### Finding the biaxial strain in the (0001) plane at which NaLiS2 (P6_3/mmc) reaches a target band gap

The band gap of NaLiS2 (P6_3/mmc) depends on the biaxial strain in the (0001) plane. Using r2SCAN in VASP 6.6.1, we search for the setting that brings it to 1.345 eV, within 0.008 eV. Each run must use one of the following settings: 0, +0.75, +1.5 and +2.25 %.

The first run, at 0 %, gives 1.286 eV.

An extreme setting was tried first. Its result falls short of the target, which leaves settings on one side only. Next: +1.5 %, with 1.399 eV.

A straight line through the last two runs reaches the target at about +0.78 %. The nearest available setting is +0.75 %, which gives 1.344 eV.

The result falls within the tolerance, and the search stops after three runs.